## Finding the strain along [001] under uniaxial stress at which HfSnO4 (Cmmm) reaches the wanted uniaxial stress

At which strain along [001] under uniaxial stress does the uniaxial stress of HfSnO4 (Cmmm) come to 1.7 GPa, within 0.3 GPa? We answer this with PBE calculations in VASP 6.6.1. Runs are possible only at -1, -0.5, +0.5 and +1 %.

Starting at -0.5 % gives -1.7 GPa. So far the result is too low, and more stretching needs more tensile stress. The search therefore moves to +0.5 %, giving 1.6 GPa. The target, 1.7 GPa, is met within tolerance. Search complete.